### Finding the strain along [110] under uniaxial stress that gives AlP (zinc blende) a chosen volume per atom

We seek the strain along [110] under uniaxial stress at which AlP (zinc blende) has a volume per atom of 21.496 Å³, to within 0.008 Å³, and we use GFN1-xTB in tblite 0.8.0 to find it. The setting must come from the list -0.5, 0, +0.5 and +1 %, as these are the only values at which a run is possible.

A first calculation at +1 % returns 21.599 Å³.

So far the value is too high. Given that stretching a crystal usually gives it more volume, the search turns to +0.5 %, where the calculation yields 21.546 Å³.

A straight line through the last two runs reaches the target at about +0.03 %. The nearest available setting is 0 %, and it gives 21.495 Å³.

Here the result reaches the target of 21.496 Å³ within the tolerance, and the search ends.